For Cu3Ag3SnSb (Pmm2), the biaxial strain in the (001) plane is varied until the density is within 0.010 g/cm³ of 9.431 g/cm³. The runs use PBEsol in VASP. The available settings are limited to -1, 0, +1 and +2 %.

The search begins at 0 %, which gives 9.562 g/cm³.

The next run uses +2 % and gives 9.433 g/cm³. It was chosen because the value so far is too high and stretching a crystal usually lowers its density.

This meets the target: at +2 %, the result is 9.433 g/cm³, after two runs in total.